Which of the 16 crystals that contain caesium has a volume per atom of 26.8 Å³, within 0.8 Å³, is found by calculating candidates in turn with PET-OMat-S in UPET 0.3.1. The table below gives the known mean atomic mass of each candidate.

```
candidate             mean atomic mass (u)
CsCu2Cl3 (Cmcm)                      61.06
Cs2SnI6 (Fm-3m)                     127.33
Cs2BaSi4 (Ima2)                      73.64
CsNaCd8Bi6 (Pmmm)                   144.32
CsYBr2Cl2 (R3m)                      75.42
Cs5Cd2As3 (I4/mmm)                  111.41
CsRbLa2Si8 (C2)                      60.07
CsLuTeSe (Pmm2)                     128.61
CsAu2I3 (Cmcm)                      151.26
CsYAg8 (C2/m)                       108.48
Cs3RbCl4 (I4/mmm)                    78.25
CsRb3CuIrC4 (P3m1)                   69.31
Cs2Ge2Br3Cl3 (P-4m2)                 75.71
Cs4Ge3S3 (Fmm2)                      84.57
Cs9K3In2As6 (Pm)                     99.63
Cs2SnI5Cl (I4mm)                    117.16
```

The choice is guided by earlier results for crystals that contain caesium: in these, a higher mean atomic mass mostly comes with a larger volume per atom.

First candidate: Cs2SnI5Cl, with 47.3 Å³. To lower the result, CsRbLa2Si8 is taken next, with a lower mean atomic mass of 60.07 u. It gives 24.3 Å³. Linear estimate: mean atomic mass about 66.28 u. Nearest remaining candidate: CsRb3CuIrC4, 69.31 u. Result: 27.2 Å³. This is the crystal that was looked for. The search took three runs.